For CoOsSb4 (P2/m), we search for the biaxial strain in the (001) plane that gives a volume per atom of 20.910 Å³ within 0.030 Å³, using SevenNet-l3i5 in SevenNet. A run is possible at -1, 0, +1 and +2 %, and at no setting in between or beyond.

A first run at +2 % returns 21.559 Å³. The current value is too high, and stretching a crystal usually gives it more volume. The search therefore continues with +1 %, where it finds 21.346 Å³. A straight line through the two latest runs hits the target at roughly -1.0 %. At -1 %, the nearest available setting, the result is 20.897 Å³. With this result inside the tolerance, the search is complete.